# ZnHgSe2 (R3m): mean nearest-neighbour distance as a function of biaxial strain in the (0001) plane

This entry seeks the biaxial strain in the (0001) plane at which ZnHgSe2 (R3m) has a mean nearest-neighbour distance of 2.494 Å. A deviation of 0.001 Å is accepted. The runs use PBEsol in GPAW 26.7.0. Runs are available only at the following settings: -2, -1, 0, +1 and +2 %.

The search starts at 0 %. The value there is 2.496 Å.
The value so far is too high. It is known that stretching a crystal usually moves its atoms apart. The next setting is chosen on the side this points to. That setting is -2 %. It gives 2.481 Å.
The target falls between the runs at -2 % and 0 %. The next run is placed at -1 %. The result is 2.489 Å.
The results for -1 % and 0 % straddle 2.494 Å. The two settings are neighbours, so no setting lies between them. Neither result is close enough. The closest setting is 0 %, with a value of 2.496 Å. The target would be reached at about -0.3 % on a straight line.